For ScRh (CsCl type), the question was which share of Rh replaced by Ag would bring the longitudinal speed of sound to 4.42 km/s, within 0.04 km/s. Runs with PET-OMAD-S in UPET were made to settle it. Only 0, 25, 50, 75 and 100 % were open to calculation, so the answer had to be chosen from among these values.

The search started with a run at 0 %, which gave 5.21 km/s. With the first run at the end of the available range and its result too high, every remaining candidate lay on one side. We took 50 % next and obtained 4.88 km/s.

The last step went the right way but not far enough, so the next run was made further on, at 75 %. It gave 4.68 km/s. Moving the right way but not far enough, we took a further step to 100 %. It gave 4.42 km/s. With the result inside the tolerance around the target of 4.42 km/s, the search finished after four runs.